Here is how I searched the 10 crystals that contain aluminium for one with a band gap of 0.85 eV, to within 0.10 eV. Each band gap was calculated separately with PBE+D3 in Quantum ESPRESSO. For the structures, I took the ones previously relaxed with PBE.

Below is a table of the candidates with their mean atomic mass, known in advance.

| candidate | structure | mean atomic mass (u) |
|---|---|---|
| RbAlGeO4 | P6_3 | 35.6 |
| AlIn5N6 | R3 | 57.1 |
| LaAl2BiO6 | P4/nbm | 49.8 |
| AlIn3Sb4 | Pmm2 | 107.3 |
| AlB2P3 | P3m1 | 23.6 |
| SrZnAlSi2 | P3m1 | 47.2 |
| AlInCu2O4 | P312 | 41.6 |
| AlGaIn2AsP3 | Pmm2 | 61.8 |
| AlAg | WC type | 67.4 |
| Al2AsP | P3m1 | 40.0 |

In earlier results for crystals that contain aluminium, the ones with a higher mean atomic mass mostly have a smaller band gap, so I picked candidates with that in mind. The search began with LaAl2BiO6, at 2.88 eV. Since the result was above the target, I moved to AlAg, with a higher mean atomic mass of 67.4 u, and got 0.00 eV. From a straight line through the last two results I estimated a mean atomic mass of about 62.2 u, and AlGaIn2AsP3, at 61.8 u, was the closest one still untried. Its result was 0.81 eV. That matches 0.85 eV, so this crystal is the one the search was after.